I wanted to find out which of 13 crystals of three elements had a formation energy of -2.841 eV/atom, within 0.100 eV/atom. The candidates were calculated one at a time with LDA in CP2K. From earlier calculations, the volume per atom of every candidate was already known. These values are listed below.

| candidate | structure | volume per atom (Å³) |
|---|---|---|
| Al4GeO8 | C2/m | 9.64 |
| Si5GeC4 | Imm2 | 11.57 |
| InBO3 | R-3c | 10.31 |
| ZnGa2Se4 | I-4 | 22.92 |
| AlPO4 | Pnma | 9.62 |
| Zr5C2O3 | R-3m | 11.87 |
| MgZnS2 | P3m1 | 20.50 |
| RbTlO2 | R-3m | 16.28 |
| Ge2Sb2O5 | P-3m1 | 14.03 |
| Al2SeS | P6_3mc | 22.39 |
| AlGa2N3 | Cm | 10.87 |
| Zn2Sn3O5 | I4/mmm | 14.87 |
| Al2SbAs | P3m1 | 25.27 |

Among crystals of three elements, a larger volume per atom had mostly come with a higher formation energy in earlier results, so this trend was followed when picking candidates. First, Al2SeS was calculated, giving a formation energy of -0.845 eV/atom. The value was too high. The next candidate therefore had a smaller volume per atom: InBO3, with 10.31 Å³, which gave -2.300 eV/atom. To bring the value down, a candidate with a smaller volume per atom was needed. The choice was AlPO4, at 9.62 Å³, and its result was -2.872 eV/atom. The result was within the tolerance, so this crystal was the one looked for.